This section determines which biaxial strain in the (0001) plane brings the density of Mn2FeTe3 (R32) to 7.28 g/cm³ within 0.01 g/cm³, using PBE in VASP 6.6.1. Calculations are available only at -2.25, -1.5, -0.75 and 0 %.

A first calculation at −2.25 % yields 7.32 g/cm³. It is known that stretching a crystal usually lowers its density. Given a result that is too high, the search continued with −1.5 %, which gave 7.29 g/cm³. The run at −1.5 % gives 7.29 g/cm³, which meets the target of 7.28 g/cm³. The search took two runs.